Here 9 crystals of space group P3m1 that contain phosphorus are searched for a Debye temperature of 663.1 K, within 8.0 K, with one candidate at a time calculated by PBE in GPAW 26.7.0. The table below summarises the mean nearest-neighbour distance of the candidates, known from earlier calculations.

\begin{tabular}{lr}
\hline
candidate & mean nearest-neighbour distance (Å) \\
\hline
GaB2P3 & 2.0352 \\
Al3As2P & 2.4329 \\
Al2SbP & 2.4708 \\
Al3AsP2 & 2.4007 \\
InBSbP & 2.2169 \\
In3AsP2 & 2.5899 \\
Al2InP3 & 2.4083 \\
K2Pb2SbP & 3.0564 \\
Li3LaAsP & 2.6714 \\
\hline
\end{tabular}

Since earlier results for crystals of space group P3m1 that contain phosphorus show a larger mean nearest-neighbour distance mostly going with a lower Debye temperature, the candidates are chosen accordingly. First comes Al3AsP2, with a Debye temperature of 474.1 K. The value falls short, so the choice falls on a smaller mean nearest-neighbour distance: GaB2P3 (2.0352 Å) yields 658.9 K. The crystal thus meets the target within the tolerance, and the search ended.